Matching a desired mean nearest-neighbour distance within a set of crystals of space group R3

The task is to find, among 10 crystals of space group R3, a crystal whose mean nearest-neighbour distance is 2.439 Å, allowing a deviation of 0.020 Å. We calculate the candidates one after another with PBEsol in VASP.

To guide the search we use the mean atomic mass, which is known for each candidate and shown in the following table.

```
candidate    mean atomic mass (u)
AlGaO3                       28.9
Al4GaIn3O12                  35.7
Ni3WO6                       45.6
Al2GaInSe6                   71.2
InCuSi2O6                    33.1
Li16TaNbP8O                  24.0
AlInSn2O6                    47.5
SrCaTi2O6                    31.9
Ru3MoGe4                     86.2
In3BiO6                      64.9
```

To choose among the candidates, we can draw on earlier results for crystals of space group R3. In these, crystals with a higher mean atomic mass mostly have a larger mean nearest-neighbour distance.

We begin with AlInSn2O6. Its mean nearest-neighbour distance comes out as 2.008 Å.

Since the value is too low, the next candidate should have a higher mean atomic mass. We take Ru3MoGe4 (86.2 u) and find 2.451 Å.

This is the crystal we were looking for, and the search ends here after two runs.